## Selection of a crystal with a chosen maximum zone-centre phonon frequency without LO shift from crystals of space group P-4m2 that contain fluorine

The search concerns 11 crystals of space group P-4m2 that contain fluorine. The aim is to find one with a maximum zone-centre phonon frequency without LO shift of 909 cm⁻¹ ± 20 cm⁻¹, calculating the candidates one at a time with PBEsol in VASP.

Values of the volume per atom from earlier calculations are given below for all candidates.

```
candidate   volume per atom (Å³)
HfSnN2F2                   11.77
HfTiN2F2                   10.47
HfMoN2F2                   10.76
Cu2AsF                     14.63
Ca2CdSe2F2                 19.55
Cu2PF                      13.44
Co2NF                       9.99
Cu2NF                      11.46
Sr2CdSe2F2                 21.77
Ba2CdSe2F2                 24.23
ZrHfN2F2                   11.23
```

Earlier results for crystals of space group P-4m2 that contain fluorine show that those with a larger volume per atom mostly have a lower maximum zone-centre phonon frequency without LO shift. This guides the choice.

Starting with ZrHfN2F2, the result is 656 cm⁻¹. The result falls short of the target. The next candidate should have a smaller volume per atom, and Co2NF, at 9.99 Å³, is chosen. It yields 919 cm⁻¹. This crystal is the one sought, and the search ends.